Which pressure gives InGaZnO4 (R3m) a mean nearest-neighbour distance of 1.963 Å, to within 0.002 Å? This is determined by calculations with PBEsol in the unnamed code. The available settings are 0, 2.5, 5 and 10 GPa, and runs at any other setting are not possible.

A first calculation at 0 GPa yields 1.982 Å.

The search moves to 2.5 GPa, because the value is too high and pressure usually brings the atoms closer together. At 2.5 GPa the result is 1.973 Å.

A straight line through the last two runs reaches the target at about 5.3 GPa. The nearest available setting is 5 GPa, which gives 1.964 Å.

That meets the target of 1.963 Å. Search complete.

The following table gives all runs in the order in which they were carried out.

| pressure (GPa) | mean nearest-neighbour distance (Å) |
|---|---|
| 0 | 1.982 |
| 2.5 | 1.973 |
| 5 | 1.964 |